### Dependence of the lattice parameter b of VW (Cmmm) on share of V replaced by Ti

For VW (Cmmm), the share of V replaced by Ti is sought that gives a lattice parameter b of 4.457 Å, with a tolerance of 0.001 Å. All runs use PET-MAD-S 1.6 in UPET. No setting other than 0, 6.25, 12.5 and 25 % can be used in the runs.

The first run is made at 12.5 % and gives 4.471 Å.

Above target, direction unknown. Second run at 25 %: 4.484 Å.

Wrong direction. A run on the opposite side, at 6.25 %, returns 4.464 Å.

Right direction, insufficient step. Next run at 0 %: 4.457 Å.

The result agrees with the target of 4.457 Å to within the tolerance, so the search is complete after four runs.